Question: at which biaxial strain in the (100) plane does the band gap of NbInPb2O6 (Amm2) reach 2.82 eV, within 0.01 eV? Calculations with revPBE in ABINIT answer it. The geometries are those relaxed beforehand with PBE. Runs are possible only at -2, -1, 0, +1 and +2 %.

Starting at 0 %, the calculation returns 2.74 eV.

The value is too low. To learn which way it moves, we run at −1 % as well and obtain 2.82 eV. This meets the target of 2.82 eV within the tolerance, and the search stops.